Looking through crystals that contain gallium for a target maximum zone-centre phonon frequency without LO shift

You wanted to know which of the 9 crystals that contain gallium has a maximum zone-centre phonon frequency without LO shift of 317.03 cm⁻¹, within 10.00 cm⁻¹. Since the maximum zone-centre phonon frequency without LO shift has to be calculated for one candidate at a time, I ran them one after another with PET-OMat-S in UPET 0.3.1. Each candidate's volume per atom was already available from earlier calculations, and the table below lists them.

| candidate | volume per atom (Å³) |
|---|---|
| GaIn4Sb2P3 (Imm2) | 28.985 |
| Ga3BSbP3 (P3m1) | 20.196 |
| ScGaN2 (P4/mmm) | 10.832 |
| Mn5Ga3 (P6_3/mcm) | 14.016 |
| GaInAs2 (R3m) | 26.778 |
| GaIn2AsP2 (Cm) | 25.559 |
| Be2GaCo4Ge (R-3m) | 10.385 |
| Ga2InSbN2 (Imm2) | 17.763 |
| YAlGa2N4 (Pm) | 12.991 |

Earlier results for crystals that contain gallium show that those with a larger volume per atom mostly have a lower maximum zone-centre phonon frequency without LO shift, and I used this to guide the choice.

1. To begin with I took GaInAs2, which gave 232.15 cm⁻¹.
2. This was too low, which called for a smaller volume per atom. I chose GaIn2AsP2 at 25.559 Å³, and the result was 325.56 cm⁻¹.

This is therefore the crystal the search was meant to find, reached after two runs.